### Finding a match in change in volume per atom among indium-doped crystals

The goal is to find, among 10 indium-doped crystals, a crystal whose change in volume per atom is 2.905 % to within 0.100 %. The change in volume per atom was computed with MACE-MPA-0+D3(BJ) in MACE, candidate by candidate. These are the distance to the site's neighbours values from earlier calculations, one per candidate:

```
candidate,crystal structure,defect,mean distance to neighbours (Å)
Mg2GeO4,spinel,"In-doped, cell of 56 atoms",2.05
W4Se7S,P3m1,"In-doped, cell of 36 atoms",2.70
ZnCu2O4,I4_1/amd,"In-doped, cell of 28 atoms",2.09
Al4GaSb2As3,Imm2,"In-doped, cell of 30 atoms",2.67
GeSnS4,P3m1,"In-doped, cell of 24 atoms",2.59
BiSbTe2,P3m1,"In-doped, cell of 36 atoms",2.93
SiC,zinc blende,"In-doped, cell of 54 atoms",2.11
W2Mo2Se3S5,Cm,"In-doped, cell of 24 atoms",2.60
HfSnO4,Cmmm,"In-doped, −0.8% biaxial strain in the (010) plane, cell of 24 atoms",2.14
ZrHfSi2O8,I-4m2,"In-doped, cell of 48 atoms",1.98
```

For indium-doped crystals, earlier results suggest that those with a larger distance to the site's neighbours mostly have a smaller change in volume per atom. That helps narrow down which candidate to try. Starting with In-doped HfSnO4, the calculated change in volume per atom is 0.899 %. The value falls short, so the search moves to a smaller distance to the site's neighbours. In-doped ZrHfSi2O8, with 1.98 Å, comes out at 2.961 %. This crystal fits 2.905 %, which means the search is over after two runs.